**Searching crystals that contain gallium for a target band gap**

Among 11 crystals that contain gallium, I looked for one with a band gap of 4.0 eV, within 0.2 eV. I calculated the band gap with AM05 in SIESTA 5.4.2, one candidate at a time. Before these calculations, the crystal structures were relaxed with r2SCAN.

Each candidate is listed below with its mean atomic mass, known in advance.

```
candidate          mean atomic mass (u)
Ga2InP3 (P6_3mc)                   57.9
Ga2In4As3P3 (Cm)                   76.4
ZrGa2 (Cmmm)                       76.9
GaInSb2 (P3m1)                    107.0
AlGaO3 (R3c)                       28.9
Mg2Al3GaO8 (R-3m)                  23.4
Ga2SbAs (P-6m2)                    84.0
AlGaIn3P5 (Imm2)                   59.6
GaAlSb2 (Pmc2_1)                   85.1
V2GaC (P6_3/mmc)                   45.9
AlGa5N6 (R3)                       38.3
```

I chose candidates using a trend from earlier results for crystals that contain gallium. Within this group, a higher mean atomic mass is mostly accompanied by a smaller band gap.

1. I calculated AlGa5N6 first. The result was 2.4 eV.
2. The value lies below the target, so I went on to Mg2Al3GaO8, whose mean atomic mass is lower (23.4 u). It gave 4.5 eV.
3. The last two results place the target at a mean atomic mass of about 26.9 u on a straight line. Nearest among the remaining crystals is AlGaO3 (28.9 u), which gave 3.9 eV.

The value is close enough to 4.0 eV, so this crystal is the one I wanted, found after three runs.